Among 8 films that contain tantalum, which one has a surface energy of 1.691 J/m², to within 0.060 J/m²? Each candidate is calculated in turn with SevenNet-0, using SevenNet. For each candidate the mean nearest-neighbour distance is known from earlier work, and the values are shown below.

| candidate | crystal structure | film | mean nearest-neighbour distance (Å) |
|---|---|---|---|
| TaRuO4(100) | Cmmm | 9.6 Å | 1.93 |
| TaVN2(11-20) | P-6m2 | 8.6 Å | 2.01 |
| TaNb3V2C6(100) | C2/m | 4.6 Å | 2.11 |
| TaNb3Mo2(11-20) | P-3m1 | 9.1 Å | 2.70 |
| TaMo(100) | Cmmm | 8.0 Å | 2.70 |
| TaW2MoN4(11-20) | P3m1 | 4.3 Å | 2.07 |
| TaBO4(110) | I4_1/amd | 4.4 Å | 1.59 |
| Ta2NbSi6(001) | C222 | 13.2 Å | 2.56 |

In earlier results for films that contain tantalum, crystals with a larger mean nearest-neighbour distance have usually had a higher surface energy. The search makes use of this trend.

Our first candidate, TaBO4(110), gives 1.281 J/m². The value lies below the target, and the next choice is therefore TaRuO4(100), with a larger mean nearest-neighbour distance of 1.93 Å. Its result is 1.260 J/m². The rule of thumb fails here: TaRuO4(100) lies further from the target than before. The mean nearest-neighbour distance is not all that counts, and the search continues. To bring the value up, we pick a crystal with a larger mean nearest-neighbour distance: TaNb3V2C6(100), at 2.11 Å. This gives 2.858 J/m². The last two results, joined by a straight line, point to a mean nearest-neighbour distance near 1.98 Å. We therefore try TaVN2(11-20) (2.01 Å), the nearest remaining candidate, and obtain 1.685 J/m². As this falls within the tolerance, the search ends with this crystal, after four runs in total.